We search 14 crystals that contain nitrogen for an elastic constant C44 of 72.2 GPa, within 3.0 GPa. Candidates are calculated one by one with SevenNet-l3i5 in SevenNet 0.13.0. From earlier calculations, the candidates have these formation energies:

| candidate | structure | formation energy (eV/atom) |
|---|---|---|
| Hf3InN4 | Pm-3m | -1.176 |
| HfTi3VN5 | R3m | -1.597 |
| NbMoN2 | P3m1 | -0.698 |
| Na3Sc3Ga2N6 | P-6 | -0.577 |
| ZrHfTiN3 | I4mm | -1.727 |
| TiMoN | I4_1md | -0.923 |
| Ti3VCN3 | P4mm | -1.379 |
| Al5GaN6 | P31m | -1.297 |
| YAlGa2N4 | P-42m | -0.824 |
| Zr3InN4 | Pm-3m | -1.128 |
| TiMoN2 | P-3m1 | -0.971 |
| Ti3C2N | I4/mmm | -1.220 |
| YScN2 | P4/mmm | -1.752 |
| Nb2WCN2 | P-6m2 | -0.441 |

Earlier results on crystals that contain nitrogen show formation energy and elastic constant C44 moving in opposite directions in most cases. So a higher formation energy points to a lower elastic constant C44.

1. The first candidate is Nb2WCN2. Its elastic constant C44 comes out as 39.7 GPa.
2. The value is too low. Next comes YAlGa2N4, whose formation energy is lower, at -0.824 eV/atom. It gives 72.8 GPa.

The target was 72.2 GPa, and this crystal meets it. We stop after two runs.